## Finding which of the selenium-doped crystals reach a wanted substitution energy

The question is which of 12 selenium-doped crystals has a substitution energy within 0.20 eV of 1.25 eV. Calculations with PBEsol in VASP 6.6.1 are made for one candidate after another.

The change in volume per atom of each candidate is known from earlier calculations. The following table lists these values.

\begin{tabular}{lrrr}
\hline
candidate & crystal structure & defect & change in volume (\%) \\
\hline
AgI & wurtzite & Se-doped, cell of 36 atoms & -1.754 \\
Al2AsP & R3m & Se-doped, cell of 28 atoms & 0.461 \\
AlB2Sb2As & P3m1 & Se-doped, cell of 24 atoms & -1.337 \\
GaInN2 & R3m & Se-doped, cell of 28 atoms & 5.791 \\
SrHfSb2 & R-3m & Se-doped, cell of 28 atoms & -1.339 \\
ZrSiO4 & I4\_1/amd & Se-doped, cell of 48 atoms & 3.082 \\
Al6SbAsP4 & Cm & Se-doped, cell of 36 atoms & 0.664 \\
Si3Bi2O9 & P6\_3/m & Se-doped, cell of 28 atoms & 8.179 \\
RuAs2 & Pnnm & Se-doped, cell of 24 atoms & 0.376 \\
Na3ClO & Pm-3m & Se-doped, cell of 40 atoms & 0.506 \\
MgZnCdTe3 & P6\_3mc & Se-doped, cell of 36 atoms & -1.262 \\
Cd5Te4S & R3m & Se-doped, cell of 30 atoms & -1.258 \\
\hline
\end{tabular}

Within selenium-doped crystals, earlier results show a trend. Those whose change in volume per atom is larger mostly have a substitution energy that is higher. This trend guides which candidate is taken next.

Beginning with Se-doped GaInN2, the calculated substitution energy is 1.89 eV. The result is above the target. The next candidate, Se-doped ZrSiO4, has a smaller change in volume per atom of 3.082 % and gives 6.73 eV. With Se-doped ZrSiO4, the search moved away from the target despite the rule of thumb. The change in volume per atom is only part of the picture. Since the result is too high, Se-doped AgI is chosen next for its smaller change in volume per atom of -1.754 %. It yields 1.24 eV. This crystal is therefore the one that was sought.